A search among crystals of space group Cmmm that contain oxygen for a specified maximum zone-centre phonon frequency without LO shift

This brief records a search among 12 crystals of space group Cmmm that contain oxygen for a maximum zone-centre phonon frequency without LO shift of 720.7 cm⁻¹ (tolerance 5.0 cm⁻¹). Each candidate is calculated in turn with MACE at the MACE-MPA-0+D3(BJ) level.

Values of the mean nearest-neighbour distance, known from earlier calculations, are listed for all candidates below.

```
candidate	mean nearest-neighbour distance (Å)
SiGe2SnO8	1.87
Ba3ZrSn2O9	2.25
GeTeO4	1.96
Ti3GeO8	1.93
GeSn3O8	1.98
Ba2SrSn3O9	2.23
Zr3GeO8	2.00
Hf3GeO8	1.99
HfSiGe2O8	1.87
SiGeSn2O8	1.87
Ba2CaTi3O9	2.13
VGaO4	1.90
```

The selection is guided by a trend seen in earlier results for crystals of space group Cmmm that contain oxygen: those with a larger mean nearest-neighbour distance tend to have a lower maximum zone-centre phonon frequency without LO shift. Calculation begins with Hf3GeO8, which gives 778.0 cm⁻¹. The value lies above the target. Moving to a larger mean nearest-neighbour distance, the next choice is Ba2CaTi3O9 (mean nearest-neighbour distance: 2.13 Å), with the result 790.1 cm⁻¹. The result for Ba2CaTi3O9 moved away from the target, contrary to the rule of thumb, so mean nearest-neighbour distance is not all that matters. The search continues. Since the value exceeds the target, the next candidate has a larger mean nearest-neighbour distance. This is Ba3ZrSn2O9 (2.25 Å), which yields 708.2 cm⁻¹. The straight line through the two most recent results reaches the target near a mean nearest-neighbour distance of 2.23 Å. Ba2SrSn3O9, with 2.23 Å, is the closest candidate left. Its result is 722.8 cm⁻¹. With this result inside the tolerance, the crystal is identified and the search stops.